At what biaxial strain in the (001) plane does Zn2SeS (P-4m2) reach a density of 4.533 g/cm³, within 0.006 g/cm³? Calculations with CHGNet 0.3.0 in the chgnet package can answer that, as follows. The set of settings is fixed at -1, 0, +1 and +2 %, and runs outside that set are not possible.

A first run at 0 % comes out at 4.606 g/cm³. Here it helps to recall that stretching a crystal usually lowers its density. The value is currently too high, so the next run uses +1 % and gives 4.561 g/cm³. A straight line through the last two runs reaches the target at about +1.6 %. The nearest available setting is +2 %, which gives 4.530 g/cm³. This result is close enough to 4.533 g/cm³, and the search ends after three runs.